The aim is to find, among 12 crystals that contain strontium, one with an elastic constant C13 of 88 GPa, within 3 GPa. We calculate the elastic constant C13 for one candidate at a time with MACE-MPA-0 in MACE. The formation energy of every candidate is already known from earlier calculations:

| candidate | structure | formation energy (eV/atom) |
|---|---|---|
| Sr2TiOsS6 | I4/m | −1.114 |
| SrCaBr4 | R-3m | −2.209 |
| Sr2ZrSnO6 | P4/m | −2.877 |
| Sr3Ga2Se6 | I4/mmm | −1.263 |
| Sr3GeSe | P3m1 | −0.867 |
| SrMnS3 | P6_3mc | −1.111 |
| Sr2ZrTiO6 | P4/mmm | −3.305 |
| Sr2HfNbO6 | P4/m | −3.207 |
| Sr3Hf2NbO9 | P4/mmm | −3.318 |
| Sr5Se4O | I4/mmm | −2.116 |
| SrZrSeO2 | P4/mmm | −2.586 |
| SrSi2Sn2 | P-3m1 | −0.057 |

In earlier results for crystals that contain strontium, the ones with a higher formation energy have mostly had a lower elastic constant C13. We use this to pick the next candidate.

First up is Sr3Ga2Se6. Its elastic constant C13 comes out at 26 GPa. The result is below the target, so the next candidate should have a lower formation energy. Sr2ZrTiO6, with −3.305 eV/atom, comes out at 86 GPa. That matches the target of 88 GPa, so the search ends here.